Which of 12 crystals of space group Pnma has a mean nearest-neighbour distance of 2.2607 Å, within 0.0400 Å? The mean nearest-neighbour distance is calculated with SevenNet-0 in SevenNet, one candidate at a time. Below, the candidates are listed with their known mean atomic masses.

```
candidate	mean atomic mass (u)
FeB	33.3
RhSi	65.5
Co2Si	48.7
Y2O3	45.2
HfPdSi	104.3
TlPbBr3	130.3
V2O3	30.0
YNiO3	39.1
NaCdSb	85.7
LiMgPO4	18.0
Nb2P5	48.7
YScO3	36.4
```

To choose among the candidates, we use what earlier results show for crystals of space group Pnma: a higher mean atomic mass mostly comes with a larger mean nearest-neighbour distance. For Nb2P5, the first candidate, the result is 2.4142 Å. That is above the target, so the next candidate has a lower mean atomic mass: YScO3, at 36.4 u. It gives 2.1335 Å. A straight line through the last two results puts the target at a mean atomic mass of about 42.0 u. Of the crystals left, YNiO3 comes nearest, at 39.1 u, and gives 2.0057 Å. Contrary to the rule of thumb, YNiO3 lands further from the target. The mean atomic mass is clearly not all that counts. We continue. Since the value lies below the target, we take Y2O3, whose mean atomic mass is higher at 45.2 u. Its result is 2.2858 Å. So this crystal meets the target 2.2607 Å, and no further candidates need to be checked.